Search among films that contain calcium for a given density of states near the Fermi level

The question is which of 13 films that contain calcium reaches a density of states near the Fermi level of 0.62 states/eV per atom, within 0.02 states/eV per atom. Candidates are calculated one after another using PBEsol in Quantum ESPRESSO 7.5. From earlier calculations, mean nearest-neighbour distance for each candidate is as follows.

```
candidate,crystal structure,film,mean nearest-neighbour distance (Å)
CaCoNiP2(100),I-4m2,7.7 Å,2.3051
BaCaSi2(001),–,"8 Å, Ba at the surface",2.7281
CaLi2(100),I4/mmm,13.3 Å,3.1654
Sr2Ca3Si5(100),–,"11 Å, Sr at the surface",2.7252
Ca6Mg4N5(11-20),–,"9 Å, Mg at the surface",2.1444
Ca3Au(100),Pnma,7.8 Å,3.0642
CaPd2Ge2(100),I4/mmm,8.5 Å,2.5698
CaCoAgAs2(100),I-4m2,4.1 Å,2.4272
CaGeBP(100),–,"8 Å, Ge at the surface",2.1861
CaZnAg(001),C2/m,10.6 Å,2.7489
Ca2N(11-20),R-3m,5.3 Å,2.2239
CaPd2As2(100),I4/mmm,8.6 Å,2.5726
CaMnSn(100),P4/nmm,11.1 Å,2.8088
```

Among films that contain calcium, a larger mean nearest-neighbour distance has mostly gone with a higher density of states near the Fermi level in earlier results, so that guides which candidate to try.

Starting with CaCoNiP2(100): 0.57 states/eV per atom. To raise the result, the next crystal has a larger mean nearest-neighbour distance: CaCoAgAs2(100), at 2.4272 Å. Its calculation gives 0.61 states/eV per atom. Found after two runs: this crystal is within the tolerance of the target value.